This search goes through 13 crystals of space group P3m1 to find one with a shear modulus of 91 GPa within 3 GPa. Candidates are calculated one by one using optB88-vdW in CP2K 2026.2. The table below lists the mean nearest-neighbour distance of each candidate, taken from earlier calculations.

```
candidate  mean nearest-neighbour distance (Å)
BaIBr                                    3.315
SnSeS                                    2.698
Pt4Se5S3                                 2.498
YAlInN3                                  2.260
ZnSiN2                                   1.790
Al3BAs2P2                                2.270
Zn3HgSeS3                                2.410
SiGe                                     2.406
TaVMo                                    2.686
BaTiS3                                   2.604
Al2PN                                    2.036
ZrHfCN                                   2.295
AlInSbAs                                 2.593
```

Among crystals of space group P3m1, a larger mean nearest-neighbour distance mostly goes with a lower shear modulus, according to earlier results. That helps us decide which candidate to try.

1. The search begins with Al2PN. Its shear modulus is 64 GPa.
2. That is too low, so we move to a crystal with a smaller mean nearest-neighbour distance: ZnSiN2, at 1.790 Å. It gives 90 GPa.

Its value is close enough to 91 GPa, which makes it the crystal we wanted. The search took two runs.